The question is which of 12 crystals that contain boron reaches a density of 5.9 g/cm³ to within 0.2 g/cm³. Candidates are calculated one after another with PBE+D3(BJ) in CP2K.

Below is the known mean atomic mass of every candidate.

| candidate | structure | mean atomic mass (u) |
|---|---|---|
| AlB3P4 | P-6m2 | 23 |
| NaBCl4 | Cmcm | 29 |
| LaB2 | I4/mmm | 54 |
| GaCu2BSe4 | I-4 | 65 |
| B2Te5 | I4/m | 94 |
| BAsO4 | I-4 | 25 |
| BP | R-3m | 21 |
| LuBO3 | R-3c | 47 |
| GaBSbAs | Pmm2 | 69 |
| BaAlBO3F2 | P-62c | 33 |
| BP | wurtzite | 21 |
| Ba3B | P6_3/mcm | 106 |

Earlier results for crystals that contain boron show that those with a higher mean atomic mass mostly have a higher density. This guides the choice of candidates.

The first candidate is GaCu2BSe4, and its density comes out at 5.6 g/cm³. This is too low, so a crystal with a higher mean atomic mass is taken next: GaBSbAs, with 69 u. It gives 5.6 g/cm³. Too low. Moving to a higher mean atomic mass, the search takes B2Te5, whose mean atomic mass is 94 u, and obtains 6.0 g/cm³. This crystal meets the target of 5.9 g/cm³, which concludes the search after three runs.